**Reaching a target lattice parameter a for MnCo2 (CdI2 type) by varying the pressure**

This section asks which pressure gives MnCo2 (CdI2 type) a lattice parameter a of 2.3852 Å, within 0.0009 Å. Each run is an LDA calculation in GPAW 26.7.0. Runs can be carried out at 0, 2.5, 5 and 7.5 GPa but not in between or beyond these settings.

The search begins at 7.5 GPa, with a result of 2.3801 Å. It is well established that pressure usually shortens the lattice parameters. With the current value too low, the sensible next choice is 2.5 GPa, and it yields 2.3916 Å. A linear estimate through the two most recent results points to about 5.3 GPa. At 5 GPa, the nearest setting available, we get 2.3858 Å. This meets the tolerance, and the search ends here, having taken three runs in total.

The table below lists all of these runs in the order in which they were made.

<table>
<tr><th>pressure (GPa)</th><th>a (Å)</th></tr>
<tr><td>7.5</td><td>2.3801</td></tr>
<tr><td>2.5</td><td>2.3916</td></tr>
<tr><td>5</td><td>2.3858</td></tr>
</table>